Which of 11 films with (11-20) faces that contain bismuth has a surface energy of 0.578 J/m² within 0.020 J/m²? To answer this, candidates were calculated one after another using PBE as implemented in the unnamed code. For reference, the values of mean nearest-neighbour distance obtained in earlier calculations are summarised below for all candidates.

\begin{tabular}{lrrr}
\hline
candidate & crystal structure & film & mean nearest-neighbour distance (Å) \\
\hline
CuBi(11-20) & NiAs type & 11.1 Å & 2.69 \\
Y2Ni2BiSb(11-20) & R3m & 6.8 Å & 2.68 \\
RuBiO3(11-20) & R3c & 11.6 Å & 2.07 \\
Ga2BiSb(11-20) & R3m & 6.7 Å & 2.72 \\
CuAuSnBi(11-20) & P3m1 & 6.7 Å & 2.71 \\
Li2NbBiO6(11-20) & R-3 & 10.5 Å & 1.96 \\
NaBiS2(11-20) & R-3m & 16.3 Å & 2.71 \\
AlBiO3(11-20) & R3c & 5.4 Å & 1.89 \\
Na6BiSb(11-20) & P-6m2 & 8.1 Å & 3.10 \\
Bi(11-20) & R-3m & 11.5 Å & 3.01 \\
InBi(11-20) & NiAs type & 6.5 Å & 3.00 \\
\hline
\end{tabular}

The choice of the next candidate draws on earlier results for films with (11-20) faces that contain bismuth, in which a larger mean nearest-neighbour distance was mostly accompanied by a lower surface energy.

For Y2Ni2BiSb(11-20), taken first, the result is 1.161 J/m².

Since the result is too high, a candidate with a larger mean nearest-neighbour distance was selected, namely Na6BiSb(11-20) (3.10 Å), which gives 0.369 J/m².

A linear estimate from the two most recent results places the target near a mean nearest-neighbour distance of 2.99 Å. The nearest remaining candidate is InBi(11-20), with 3.00 Å, which yields 0.310 J/m².

Contrary to the expected trend, InBi(11-20) moves the result away from the target, so the mean nearest-neighbour distance cannot be the sole guide. Being below the target, this result points to a smaller mean nearest-neighbour distance. CuBi(11-20), with 2.69 Å, was therefore calculated next and gives 0.579 J/m².

This crystal meets the requirement, and no further candidates were examined.